**Finding the share of Zn replaced by Mg that gives ZnSiN2 (Pna2_1) the wanted volume per atom**

Using MACE-MPA-0 in MACE 0.3.16, we look for the share of Zn replaced by Mg at which the volume per atom of ZnSiN2 (Pna2_1) equals 10.810 Å³ to within 0.010 Å³. Keep in mind that calculations are available only at 0, 25, 50, 75 and 100 %, so the answer has to be one of these settings.

At 100 %, the first calculation yields 10.863 Å³. Result of the first run, at an extreme setting: too high. Settings on one side are therefore excluded, and 75 % is run next. It gives 10.809 Å³. The target is met within the tolerance, and the search is complete.